Using CP2K at the LDA level, we search for the biaxial strain in the (0001) plane at which the density of ZrTe2 (CdI2 type) equals 6.66 g/cm³ within 0.02 g/cm³. In the present work, only the settings 0, +1, +2 and +3 % were accessible to calculation.

An initial calculation at 0 % yields 6.72 g/cm³.

The value obtained so far is too high. Since stretching a crystal usually lowers its density, the next run used +2 %, which gave 6.53 g/cm³.

A straight line through the last two runs reaches the target at approximately +0.6 %. The nearest available setting, +1 %, gives 6.62 g/cm³.

With the target of 6.66 g/cm³ falling between the results for 0 % and +1 %, and no further setting available between them, the search ends without a result inside the tolerance. The nearest value, 6.62 g/cm³, is obtained for +1 %. By linear interpolation, the target would correspond to approximately +0.6 %.